### Crystals that contain yttrium: locating a target elastic constant C11

Which of 12 crystals that contain yttrium has an elastic constant C11 of 76.79 GPa, within 8.00 GPa? Candidates are calculated one after another with PET-OMat-S in UPET.

From earlier calculations, the mean nearest-neighbour distance of every candidate is already known:

| candidate | structure | mean nearest-neighbour distance (Å) |
|---|---|---|
| Y2Sc6CN | Fm-3m | 2.52 |
| Ba2YNbO6 | Fm-3m | 2.25 |
| Y4AlInN6 | P3m1 | 2.16 |
| ErYGaCd | F-43m | 3.15 |
| Y5P2N3 | R-3m | 2.56 |
| YRu3Sn2 | P6/mmm | 2.78 |
| LuYMgAl | F-43m | 3.15 |
| Y3ScRh4 | Im-3m | 2.93 |
| YScInN3 | P3m1 | 2.33 |
| YAl8Ru4 | I4/mmm | 2.64 |
| YScGe | I4/mmm | 2.96 |
| YPt4B | P6/mmm | 2.45 |

Earlier results for crystals that contain yttrium show that those with a larger mean nearest-neighbour distance mostly have a lower elastic constant C11. This guides the choice among the candidates.

YScInN3 comes first. Its elastic constant C11 is 316.05 GPa. With the result too high, ErYGaCd is chosen for its larger mean nearest-neighbour distance of 3.15 Å. It returns 79.54 GPa. This crystal matches the target of 76.79 GPa and is the one that was looked for. The search ends after two runs.